Finding the right longitudinal speed of sound among crystals of space group F-43m

Which of these 12 crystals of space group F-43m has a longitudinal speed of sound of 5.64 km/s, give or take 0.10 km/s? We work through them one by one with MACE-MPA-0 runs in MACE.

Earlier calculations give the mean nearest-neighbour distance for all candidates, collected in this table.

| candidate | mean nearest-neighbour distance (Å) |
|---|---|
| MgAl4CdS8 | 2.443 |
| BaSrHfTaO6 | 2.224 |
| Cd4SiSnO8 | 1.963 |
| NbFeCoSi | 2.508 |
| MnFePdSi | 2.544 |
| Mn2FeSb | 2.603 |
| Sc4ZnCdO8 | 2.097 |
| LiMgPtSn | 2.810 |
| MnCoOsSi | 2.514 |
| HfGeO4 | 1.779 |
| SnSiO4 | 1.671 |
| ScTaZnRe | 2.770 |

The choice is guided by earlier results for crystals of space group F-43m, where a larger mean nearest-neighbour distance mostly came with a lower longitudinal speed of sound.

We started with NbFeCoSi. Its longitudinal speed of sound comes out at 6.91 km/s. The last result is above the target, so the search moves to a larger mean nearest-neighbour distance. LiMgPtSn, with 2.810 Å, gives 3.92 km/s. Linear estimate: a mean nearest-neighbour distance of about 2.636 Å. The nearest remaining candidate is Mn2FeSb at 2.603 Å, which gives 4.74 km/s. Too low, so we chose MnCoOsSi, with a smaller mean nearest-neighbour distance of 2.514 Å. It gives 5.57 km/s. That settles it: this is the crystal we were looking for.